We screen 11 films that contain aluminium for an electron affinity of 4.47 eV, with a tolerance of 0.06 eV. Each calculation uses PBEsol in VASP 6.6.1 and treats a single candidate.

The following table lists the band gap of every candidate from earlier calculations.

```
candidate,crystal structure,film,band gap (eV)
AlGa2N3(110),–,"10 Å, Al at the surface",1.772
AlInSbP(11-20),R3m,10.5 Å,0.295
Al2SbAs(11-20),R3m,12.6 Å,0.621
AlGaPN(010),Cm,5.2 Å,1.240
AlGaS3(100),C2/m,7.6 Å,0.739
YSc2AlInN5(010),Imm2,9.2 Å,0.846
AlGa2SbP2(11-20),–,"8 Å, Sb at the surface",0.838
AlIn5As6(010),Cm,12.7 Å,0.739
TaAlO4(001),C2/m,6.2 Å,4.297
AlN(11-20),wurtzite,9.4 Å,3.011
AlGa4As5(100),Imm2,4.0 Å,1.595
```

Previous results on films that contain aluminium indicate that the electron affinity is mostly smaller where the band gap is larger. The search relies on this trend.

AlIn5As6(010) is calculated first. The result is 4.21 eV. Since the value is below the target, we try AlInSbP(11-20), with a smaller band gap of 0.295 eV. This gives 4.44 eV. The target, 4.47 eV, is thus met by this crystal. In total the search took two runs.